Mean nearest-neighbour distance across crystals of two elements: searching for a target value

The question is which of 12 crystals of two elements has a mean nearest-neighbour distance of 2.2247 Å, within 0.0300 Å. The mean nearest-neighbour distance is calculated with RPBE in SIESTA, one candidate at a time.

The mean atomic mass is already known for every candidate, as listed below.

| candidate | structure | mean atomic mass (u) |
|---|---|---|
| Si4Ge | R-3m | 36.99 |
| ZrTa | Cmmm | 136.09 |
| SiO2 | C222_1 | 20.03 |
| SiSn | Cm | 73.40 |
| NiS | P4_2/m | 45.38 |
| InN | rock salt | 64.41 |
| NbP | P6_3/mmc | 61.94 |
| HfN | zinc blende | 96.25 |
| SiC | Cm | 20.05 |
| MnO | R-3m | 35.47 |
| MgSe | zinc blende | 51.64 |
| Al2Ni | Immm | 37.55 |

Among crystals of two elements, a higher mean atomic mass has mostly gone together with a larger mean nearest-neighbour distance in earlier results, and we can use that to pick candidates.

The first candidate is SiSn, and its mean nearest-neighbour distance comes out at 2.5384 Å. The result is above the target, so I moved to a crystal with a lower mean atomic mass, namely NiS (45.38 u). That gives 2.2192 Å. So this crystal is the one, found after two runs.